Selecting one of the crystals with the rock-salt structure by transverse speed of sound

Using SIESTA 5.4.2 with WC, the transverse speed of sound is calculated for candidates from 11 crystals with the rock-salt structure, one at a time, until one reaches 7.47 km/s within 0.20 km/s.

The mean atomic mass is already known for every candidate and is listed below.

| candidate | mean atomic mass (u) |
|---|---|
| TiN | 30.9 |
| SnO | 67.4 |
| ZnTe | 96.5 |
| ZrC | 51.6 |
| HfC | 95.3 |
| CdSe | 95.7 |
| CdTe | 120.0 |
| ZnO | 40.7 |
| LiH | 4.0 |
| NbC | 52.5 |
| CdS | 72.2 |

The choice is guided by earlier results for crystals with the rock-salt structure, in which a higher mean atomic mass usually accompanies a lower transverse speed of sound. Starting with CdS gives a transverse speed of sound of 2.51 km/s. The value falls short of the target, so the next candidate should have a lower mean atomic mass. LiH, at 4.0 u, gives 7.50 km/s. This meets the target of 7.47 km/s to within tolerance, and the search among the crystals ends.